Among 12 films with (100) faces we look for a crystal whose ionisation energy is 5.207 eV to within 0.200 eV. Each candidate is calculated separately with PBEsol, using GPAW. The band gap of each candidate is known from earlier calculations and is listed below.

| candidate | crystal structure | film | band gap (eV) |
|---|---|---|---|
| Sc3AlN4(100) | I4/mmm | 4.4 Å | 0.8 |
| MgAs2O6(100) | P4_2/mnm | 6.7 Å | 2.2 |
| WO3(100) | P4/ncc | 7.9 Å | 1.6 |
| Ga3In2As5(100) | C2 | 18.5 Å | 0.9 |
| KGaF4(100) | I-4m2 | 7.4 Å | 5.0 |
| In3Sb2As(100) | I-4m2 | 9.1 Å | 0.6 |
| HfGeO4(100) | Cmmm | 9.8 Å | 0.7 |
| Cs3I2Br(100) | Cmmm | 15.7 Å | 3.4 |
| BaZnAsF(100) | P4/nmm | 4.2 Å | 1.0 |
| Al5As4P(100) | Imm2 | 8.0 Å | 1.1 |
| AgAuS(100) | Cmcm | 4.5 Å | 2.1 |
| Mg5ZnO6(100) | C2/m | 12.7 Å | 3.2 |

The choice is guided by a trend seen in earlier results for films with (100) faces: where the band gap is larger, the ionisation energy is mostly higher.

For Sc3AlN4(100), chosen first, the result is 3.523 eV. The last value is too low. Choosing a larger band gap leads to AgAuS(100), with a band gap of 2.1 eV, which gives 5.214 eV. The search ends here after two runs: this crystal meets the target.